Among 9 films that contain oxygen, we seek a work function of 4.502 eV, within 0.080 eV. Each trial is one PBEsol calculation in the unnamed plane-wave code. Start from mean nearest-neighbour distance, known for each candidate from earlier calculations.

\begin{tabular}{lrrr}
\hline
candidate & crystal structure & film & mean nearest-neighbour distance (Å) \\
\hline
NbRuO2(110) & – & 8 Å, Ru at the surface & 2.02 \\
Ba2IrO4(100) & I4/mmm & 4.0 Å & 2.15 \\
LaInO(100) & P4/nmm & 8.1 Å & 2.52 \\
Mg4NiO5(100) & C2/m & 4.3 Å & 1.91 \\
Zn2Sn2SeO5(001) & – & 12 Å, Se at the surface & 2.03 \\
NiCuO4(110) & Imma & 4.0 Å & 1.80 \\
ScWO4(010) & Cmmm & 6.9 Å & 1.97 \\
VInO3(001) & Pnma & 10.4 Å & 1.96 \\
Ti6NO2(11-20) & P-31m & 7.7 Å & 2.02 \\
\hline
\end{tabular}

Guide: in earlier results for films that contain oxygen, the work function is mostly smaller where the mean nearest-neighbour distance is larger.

We start with LaInO(100): 2.909 eV. Since the value is too low, Ba2IrO4(100) follows, its mean nearest-neighbour distance being smaller at 2.15 Å. It yields 2.628 eV. Ba2IrO4(100) goes the wrong way, contrary to the rule of thumb. So mean nearest-neighbour distance is not the whole story. We go on. To bring the value up, we choose a smaller mean nearest-neighbour distance. NiCuO4(110) has 1.80 Å and gives 6.779 eV. A straight line through the last two results puts the target at a mean nearest-neighbour distance of about 1.99 Å. Of the crystals left, ScWO4(010) comes nearest (1.97 Å), and it gives 4.551 eV. This is the one looked for. It agrees with 4.502 eV within the tolerance.